**Which of the crystals of three elements has the wanted mean nearest-neighbour distance?**

Exercise: which of 10 crystals of three elements has a mean nearest-neighbour distance of 1.759 Å, within 0.030 Å? The mean nearest-neighbour distance is calculated with MACE-MPA-0+D3(BJ) in MACE 0.3.16, one candidate at a time. The mean atomic mass is known in advance for each crystal. Here are the values.

```
candidate	structure	mean atomic mass (u)
B2AsN	P-4m2	27.64
GdScO3	Pnma	50.04
GaIn3N4	Pm	58.78
LaSc3Se6	Imm2	74.76
AlIn3O6	R3	46.74
Zr2Hf3S10	P-3m1	69.23
MgGeO3	Cmcm	28.99
HfNiGe	half-Heusler	103.27
CdSeO4	Pmn2_1	42.56
Ga2AsN	Cm	57.09
```

Among crystals of three elements, a higher mean atomic mass mostly goes with a larger mean nearest-neighbour distance. This is known from earlier results, and it guides our choice. Start with MgGeO3. Its mean nearest-neighbour distance is 1.941 Å. The result lies above the target. So we turn to B2AsN, which has a lower mean atomic mass of 27.64 u. Its value is 1.762 Å. This is the crystal sought. We found it after two runs.